# Step by step: screening crystals of space group R-3m for their maximum zone-centre phonon frequency without LO shift

The task is to pick, from 14 crystals of space group R-3m, the one whose maximum zone-centre phonon frequency without LO shift is 353 cm⁻¹ within 20 cm⁻¹. We work through the candidates one by one, using SevenNet-0 in SevenNet. The table below gives the mean atomic mass of each candidate, which we know beforehand.

\begin{tabular}{lr}
\hline
candidate & mean atomic mass (u) \\
\hline
YAl4N5 & 26.7 \\
Zr3Mo2 & 93.1 \\
MgPtO2 & 62.8 \\
MnCuTe2 & 93.4 \\
Rb2Sn2O3 & 65.2 \\
TiCrC2 & 31.0 \\
Hf8C5 & 114.5 \\
LaAgTe2 & 125.5 \\
Al4CoNiRu2 & 53.5 \\
GaIn3H12 & 26.6 \\
HfSnS4 & 70.9 \\
RbIF2 & 62.6 \\
ScAuTe2 & 124.3 \\
Cs2ClF & 80.1 \\
\hline
\end{tabular}

When we look at earlier results for crystals of space group R-3m, a higher mean atomic mass tends to go with a lower maximum zone-centre phonon frequency without LO shift. That gives us a sensible way to choose.

1. Our first calculation is for MnCuTe2, with a result of 170 cm⁻¹.
2. Too low. The next candidate should have a lower mean atomic mass, so we take Cs2ClF, at 80.1 u, and get 158 cm⁻¹.
3. The result for Cs2ClF moved away from the target, against the rule of thumb. So the mean atomic mass is not all that counts, and we go on with the search. Since the value falls short, we look for a lower mean atomic mass. RbIF2 has 62.6 u, and its result is 354 cm⁻¹.

This is within the tolerance of the target, so this crystal is the one we were looking for.